### Searching among films that contain nitrogen for a wanted band gap

I tried to identify which of 13 films that contain nitrogen has a band gap matching 0.293 eV within 0.060 eV. For this I ran PBEsol calculations in Quantum ESPRESSO, one candidate at a time.

The table below lists the mean nearest-neighbour distance of each candidate, taken from earlier calculations.

```
candidate         crystal structure    film  mean nearest-neighbour distance (Å)
AlGaInN3(001)                  P2_1   9.8 Å                                1.902
ScAlInN3(11-20)                P3m1   6.2 Å                                2.011
Ti5C2N3(100)                   C2/m   6.7 Å                                2.001
HfN(001)                  rock salt  11.3 Å                                2.210
MgTiIn2N4(11-20)              P-6m2   3.5 Å                                1.974
ScAlN2(110)                  P4/mmm   4.3 Å                                2.041
Ti2NbN3(001)                 I4/mmm  19.2 Å                                2.082
Sc3AlInN5(010)                   Cm   6.7 Å                                2.128
MgSiN2(100)                  Pna2_1   5.3 Å                                1.745
Sc3In2N5(100)                  C2/m  18.6 Å                                2.158
ZnSiN2(11-20)                   R3m   4.6 Å                                1.742
Sc2AlGaN4(110)               P4/mmm   8.7 Å                                2.069
Zr3CN2(001)                  I4/mmm  20.8 Å                                2.262
```

Among films that contain nitrogen, a larger mean nearest-neighbour distance mostly goes with a smaller band gap, according to earlier results. This helped me decide which candidate to try. The search started with Zr3CN2(001), whose band gap turned out to be 0.000 eV. This was too low, so I chose a crystal with a smaller mean nearest-neighbour distance next: Sc3In2N5(100), whose mean nearest-neighbour distance is 2.158 Å. It gave 0.261 eV. This crystal matches the target of 0.293 eV within the tolerance, which ended my search.